### Finding the pressure that gives TiPbSO2 (Amm2) a chosen volume per atom

For TiPbSO2 (Amm2), the volume per atom should reach 15.13 Å³, within 0.08 Å³. The pressure needed is found with optB86b-vdW in VASP. The choice is limited to 0, 4, 8 and 12 GPa, since runs are possible only there.

The search starts at 0 GPa, which gives 15.78 Å³.

The value so far is too high. Since pressure lowers the volume per atom, the next setting is 4 GPa, which gives 15.15 Å³.

That lies close enough to the target of 15.13 Å³, and the search stops here.